To find which of 11 crystals that contain aluminium reaches a Debye temperature of 749.68 K within 20.00 K, candidates are calculated in turn with r2SCAN+rVV10 in the unnamed code. The mean atomic mass of each candidate is known beforehand and appears in the table below.

| candidate | structure | mean atomic mass (u) |
|---|---|---|
| AlIr | CsCl type | 110 |
| HfAl2SnO6 | P4/mmm | 45 |
| Cr3AlCd2S8 | R-3m | 47 |
| Al3As2P | P3m1 | 44 |
| YAlO3 | cubic perovskite | 33 |
| AlInBiP | R3m | 95 |
| Al2CdS4 | spinel | 42 |
| ScAlO3 | R3c | 24 |
| NbAlO4 | Pbcn | 31 |
| TaAlPb2O6 | Fm-3m | 72 |
| CrAlCdS4 | Imma | 46 |

In earlier results for crystals that contain aluminium, candidates with a higher mean atomic mass have mostly had a lower Debye temperature. This is used here to narrow the choice.

The first calculation, for AlIr, yields a Debye temperature of 404.02 K. The value is below the target. The next candidate therefore has a lower mean atomic mass: TaAlPb2O6, at 72 u, gives 468.58 K. To raise the value toward the target, we move to a lower mean atomic mass with NbAlO4, whose mean atomic mass is 31 u. Its result is 759.52 K. This crystal meets the requirement, and the search is complete after three runs.